# Finding the share of Pb replaced by Ba that gives Zr2TiPb3O9 (P3m1) the formation energy I want

The question is at which share of Pb replaced by Ba the formation energy of Zr2TiPb3O9 (P3m1) reaches −3.2133 eV/atom, within 0.0400 eV/atom, and PBE calculations in GPAW are used to find it. The choice is restricted to 0, 33.3, 66.7 and 100 %, since those are the only settings at which runs can be made.

The first run, at 33.3 %, gives −2.6665 eV/atom.

The result lies above the target, and a second run at 0 % is needed to see which way the value moves. It comes out at −2.4097 eV/atom.

The last step went the wrong way, so the next run is on the other side, at 100 %, giving −3.2102 eV/atom.

This is close enough to the target of −3.2133 eV/atom, and the search ends after three runs.